W2TeS3 (P3m1): the strain along [1-100] under uniaxial stress that gives a volume per atom of 18.81 Å³ within 0.01 Å³ is sought. Each run uses SevenNet-l3i5+D3(BJ) in SevenNet. We can compute at -3.6, -2.4, -1.2 and 0 %, and at no setting in between.

The first calculation, at -2.4 %, returns 18.89 Å³. Current result: too high. Because stretching a crystal usually gives it more volume, -3.6 % is the setting to try next. The run gives 18.81 Å³. That meets the target of 18.81 Å³ within tolerance. Search closed after two runs.